Our aim was to tune the biaxial strain in the (001) plane until the mean nearest-neighbour distance of Ti3SnO8 (C2/m) came within 0.0020 Å of 1.9653 Å. All runs were done in UPET 0.3.1 with PET-OMat-S. The runs were limited to -1.2, 0, +1.2 and +2.4 %, so no other settings were available to us.

The run at +1.2 % comes out at 1.9857 Å. Since stretching a crystal usually moves its atoms apart and our value was too high, it made sense to try -1.2 % next. That run gave 1.9662 Å. That lies within the tolerance of the target, so no more runs are needed.